**Finding a crystal with a set formation energy among crystals that contain strontium**

Goal: find among 10 crystals that contain strontium a crystal whose formation energy is -2.31 eV/atom, within 0.09 eV/atom. Each candidate was calculated separately with PBEsol in GPAW. Earlier calculations had given the volume per atom for every candidate, as shown in the following table.

| candidate | structure | volume per atom (Å³) |
|---|---|---|
| SrCuP | P6_3/mmc | 20.2 |
| SrZrRu6Si4 | P6/mmm | 15.8 |
| BaSrGe2O6 | P4/mmm | 11.6 |
| SrMgSi | P4/nmm | 25.2 |
| SrZrTiPbO6 | F-43m | 13.0 |
| Sr2Si | Pnma | 32.2 |
| SrH2 | fluorite | 16.2 |
| SrZrBi2 | R-3m | 30.9 |
| SrPbO2 | P4/mmm | 17.1 |
| Sr2ZrRuO6 | I4/m | 12.8 |

Among crystals that contain strontium, a larger volume per atom had mostly gone with a higher formation energy in earlier results, and we chose candidates accordingly. A first calculation for SrCuP gave -0.85 eV/atom. Too high. The next candidate, BaSrGe2O6, had a smaller volume per atom of 11.6 Å³ and came out at -2.26 eV/atom. That matched the target of -2.31 eV/atom, and no further crystals were checked.